Among 12 point defects in crystals that contain arsenic, we look for one whose change in volume per atom comes to -0.9 %, allowing 0.1 %. The change in volume per atom is obtained with PET-MAD-S 1.6 in UPET, candidate by candidate. Earlier calculations give the distance to the site's neighbours of each candidate, as listed in the following table.

```
candidate    crystal structure                      defect  mean distance to neighbours (Å)
Mg3AsP                    Pmm2  Ag-doped, cell of 30 atoms                             2.66
Al4Sb3As                  Amm2  Pb-doped, cell of 32 atoms                             2.86
BiAsSe                    Pnma  Sn-doped, cell of 24 atoms                             2.82
In5As3P2                  Imm2  Pb-doped, cell of 30 atoms                             2.70
Al5GaAsP5                   Cm                       10% S                             2.43
Ag3AsO4                  P-43n  Si-doped, cell of 32 atoms                             1.65
La6Bi3SbAs2               C2/m   P-doped, cell of 36 atoms                             3.13
B2SbAs                     R3m                     14.3% S                             2.09
AlAs                  wurtzite   P-doped, cell of 48 atoms                             2.40
BaCu6As2                P4/mmm                      25% Ge                             2.43
CdAs2                   I4_122                    6.25% Bi                             2.84
AlGa2SbAs2                  Cm                    12.5% Ge                             2.42
```

Among point defects in crystals that contain arsenic, a larger distance to the site's neighbours has mostly gone together with a larger change in volume per atom in earlier results, and the search makes use of this.

The first candidate is Pb-doped In5As3P2, whose change in volume per atom comes out at 1.1 %. The result lies above the target. The next candidate therefore has a smaller distance to the site's neighbours, namely P-doped AlAs at 2.40 Å, and gives -0.4 %. Being too high, the value points to a smaller distance to the site's neighbours. Accordingly, B2SbAs with 14.3% S (2.09 Å) is calculated next, giving -0.9 %. This crystal is the one sought, and the search ends after three runs.